Using r2SCAN in the unnamed code, the band gap was calculated for one candidate at a time, to find which of 14 sheets that contain indium reaches 2.59 eV, within 0.09 eV.

Previous calculations already provide the mean nearest-neighbour distance for all candidates. They are collected in the table.

```
candidate     mean nearest-neighbour distance (Å)
Ga3InTe2SeS                                2.5043
In4Te2SeS                                  2.6606
Ga3InS4                                    2.3555
Ga2In2TeSe3                                2.5824
In2Te3                                     2.9314
Sc3InTe5Se                                 2.8359
AlIn5Te6                                   2.7662
AlGaIn10Te12                               2.7642
In2SnTe4                                   2.9787
GaInTe3                                    2.7135
GaIn3S4                                    2.4492
InSe                                       2.6509
Nb2InTlSe4S4                               2.4708
In3BiTe4Se2                                2.8289
```

Among sheets that contain indium, a larger mean nearest-neighbour distance has mostly gone with a smaller band gap in earlier results, and the search uses this.

Starting with GaInTe3, the calculated band gap is 0.49 eV.

That is too low, so a crystal with a smaller mean nearest-neighbour distance comes next: Ga3InS4, with a mean nearest-neighbour distance of 2.3555 Å. It gives 2.59 eV.

This crystal meets the target of 2.59 eV and is the one we wanted. The search took two runs.